# The volume per atom of crystals of space group R3 that contain oxygen and the choice of a candidate

Among 13 crystals of space group R3 that contain oxygen, a crystal is sought whose volume per atom is 15.2 Å³, within 0.2 Å³. Each candidate is calculated in turn with PBE, using VASP 6.6.1. The table below gives the known mean atomic mass of every candidate.

\begin{tabular}{lr}
\hline
candidate & mean atomic mass (u) \\
\hline
MgCdSn2O6 & 47 \\
GaAgSn2O6 & 51 \\
Mg2NbGeO6 & 31 \\
LaFeBi2O6 & 71 \\
Al3InO6 & 29 \\
Al2GaInO6 & 33 \\
SrCaScRuO6 & 37 \\
ScIn3O6 & 49 \\
Ti2FeNiO6 & 31 \\
MgCdPb2O6 & 65 \\
LuTaPb2O6 & 87 \\
Zn2CdO3 & 49 \\
LaTiBi2O6 & 70 \\
\hline
\end{tabular}

The choice is guided by earlier results for crystals of space group R3 that contain oxygen: in these, a higher mean atomic mass mostly accompanies a larger volume per atom. Starting with MgCdSn2O6, the result is 12.6 Å³. Since the result is too low, LaFeBi2O6 is chosen next for its higher mean atomic mass of 71 u. The result is 15.5 Å³. A linear estimate places the target at a mean atomic mass of about 69 u. Among the remaining candidates, LaTiBi2O6 is nearest with 70 u, and its result is 15.2 Å³. With the target at 15.2 Å³, this result is close enough, and the search concludes with this crystal.